Calculations with PBEsol in VASP are used to find at which strain along [0001] under uniaxial stress the volume per atom of Al2Cu4Pt (R3m) comes to 13.075 Å³, within 0.009 Å³. Runs could be performed at -1.6, -0.8, 0, +0.8 and +1.6 % and at no other settings.

A first calculation at 0 % gives 13.160 Å³.

The value so far was too high. Since stretching a crystal usually gives it more volume, the next run moved to −1.6 %, which gave 13.075 Å³.

Since this is within the tolerance of the target value, the search was complete after two runs.